We determine the strain along [100] under uniaxial stress at which Si3Ge2SnN8 (C2/m) attains a maximum zone-centre phonon frequency without LO shift of 827 cm⁻¹ to within 2 cm⁻¹, using PBEsol in the unnamed plane-wave code. Calculations are available only at 0, +1.2, +2.4 and +3.6 %.

Starting from 0 %, the calculation gives 860 cm⁻¹. The first run used a setting at one end of the available range and gave a value above the target, so only settings on one side remain. The next run, at +2.4 %, gives 837 cm⁻¹. The last two results, joined by a straight line, meet the target at roughly +3.4 %. At +3.6 %, the nearest setting, the calculation yields 828 cm⁻¹. The search is complete after three runs, since this value matches the target within the tolerance.